## Reaching a chosen mean nearest-neighbour distance in Al5As2P3 (I-4m2) by adjusting biaxial strain in the (110) plane

For Al5As2P3 (I-4m2), we search for the biaxial strain in the (110) plane that yields a mean nearest-neighbour distance of 2.395 Å, allowing a deviation of 0.001 Å. Each trial is a calculation with r2SCAN in the unnamed code. In answering it, we can draw only on calculations at -2.25, -1.5, -0.75 and 0 %, the settings at which runs are possible.

At −2.25 %, the initial run gives a value of 2.383 Å. The result up to this point is too low. It is known that stretching a crystal usually moves its atoms apart, so the setting has to be shifted accordingly, and with −0.75 % the calculation gives 2.395 Å. Since this is within the tolerance, no further runs are needed, and the search ends after two runs.